We asked at which pressure the lattice parameter c of HgBr2 (Cmc2_1) reaches 11.8569 Å, to within 0.0400 Å, and answered this with r2SCAN+D3(BJ) calculations in VASP. The setting can take only the values 0, 1.5, 3 and 4.5 GPa, and no other values were available for the calculations.

At 1.5 GPa, the first calculation yields 12.1590 Å. Our value is too high. We know that pressure usually shortens the lattice parameters, so the next setting to try is 4.5 GPa, and it yields 11.7027 Å. The linear estimate based on the last two runs is about 3.5 GPa. At 3 GPa, the nearest setting available, the result is 11.8537 Å. This is within the tolerance of the target, and the search ends here.